Target mean nearest-neighbour distance for GeSn (zinc blende) through adjustment of the biaxial strain in the (001) plane

This section describes a search: at which biaxial strain in the (001) plane does the mean nearest-neighbour distance of GeSn (zinc blende) come to 2.6961 Å, within 0.0020 Å? The calculations were done with PBE, using GPAW 26.7.0. We can run the calculation at -1.6, -0.8, 0, +0.8 and +1.6 %, and at no other setting.

A first run at 0 % yields 2.6884 Å. The result so far is too low, and stretching a crystal usually moves its atoms apart. On that basis the search continues with +0.8 %, which returns 2.6965 Å. This meets the target of 2.6961 Å within the tolerance, so no further runs are needed.